The aim here is to find the strain along [0001] under uniaxial stress at which SrGaCu2 (R-3m) has a uniaxial stress of -0.4 GPa, give or take 0.1 GPa. Each run uses PBEsol in VASP 6.6.1. For this, the options are -1, -0.5, +0.5 and +1 %, with nothing outside that list.

First up is +0.5 %, giving 0.5 GPa. -1 % comes next, because the value is too high and more stretching needs more tensile stress. This run gives -0.9 GPa.

A straight line through the last two runs reaches the target at about -0.46 %. The nearest available setting is -0.5 %, which gives -0.4 GPa. This is close enough to -0.4 GPa, and the search ends.